Finding the share of Nb replaced by Ta that gives NbP (I4_1md) a chosen lattice parameter c

The task here is to find the share of Nb replaced by Ta that brings the lattice parameter c of NbP (I4_1md) to 11.406 Å, with a tolerance of 0.003 Å. The answer comes from calculations with r2SCAN using VASP 6.6.1. Calculations are available only at the following settings: 0, 25, 50, 75 and 100 %.

Our starting point is 0 %, which gives 11.454 Å.

Since the first run already sat at one end of the range of settings and its value was too high, the remaining candidates all lie on one side of it. Of these, 25 % comes next, and it gives 11.439 Å.

From a straight line through the two most recent results, the target lies at about 80 %. So the next run is at 75 %, the nearest available setting. It gives 11.414 Å.

A straight line through the last two runs reaches the target at about 91 %. The nearest available setting is 100 %, which gives 11.404 Å.

This is within the tolerance of the target, so the search ends here.